A hunt through crystals that contain aluminium for a given minimum direct gap

The task: find, among 16 crystals that contain aluminium, a crystal whose minimum direct gap comes within 0.10 eV of 0.71 eV. GPAW computes one candidate after the other with PBEsol+SOC. The structures come from an earlier relaxation with PBE.

For each candidate, the table lists the mean atomic mass, which is known beforehand.

| candidate | mean atomic mass (u) |
|---|---|
| Al2SeS (Pmn2_1) | 41.2 |
| AlB2SbP2 (P3m1) | 38.7 |
| AlN (wurtzite) | 20.5 |
| Sc3AlN4 (Cmmm) | 27.2 |
| AlSb (wurtzite) | 74.4 |
| AlAs (wurtzite) | 51.0 |
| AlP (wurtzite) | 29.0 |
| Al4As3P (Amm2) | 45.5 |
| AlGa2B3N6 (P3m1) | 23.6 |
| KAlF4 (I-4m2) | 23.7 |
| LaAlO3 (cubic perovskite) | 42.8 |
| AlGa3As2P2 (Cm) | 56.0 |
| AlB2AsP2 (P3m1) | 30.9 |
| Al2GaInP4 (P-42m) | 45.3 |
| ScAlN2 (R-3m) | 25.0 |
| GaAlN2 (P3m1) | 31.2 |

Earlier results for crystals that contain aluminium show that those with a higher mean atomic mass mostly have a smaller minimum direct gap. This trend guides the choice of candidates.

The first candidate is Al2SeS, and its minimum direct gap comes out at 1.67 eV.

Since the value lies above the target, we choose Al4As3P for its higher mean atomic mass, 45.5 u. Its result is 1.24 eV.

On a straight line, the target sits at a mean atomic mass around 50.8 u. We pick AlAs, whose mean atomic mass of 51.0 u comes closest, and obtain 1.52 eV.

Against expectation, AlAs takes the result further from the target. The mean atomic mass clearly does not settle everything, and the search goes on. Since the value lies above the target, we choose AlGa3As2P2 for its higher mean atomic mass, 56.0 u. Its result is 0.93 eV.

That is too high, so we pick a crystal with a higher mean atomic mass: AlSb, with 74.4 u. It gives 0.66 eV.

That matches the target of 0.71 eV, and the search ends after five runs.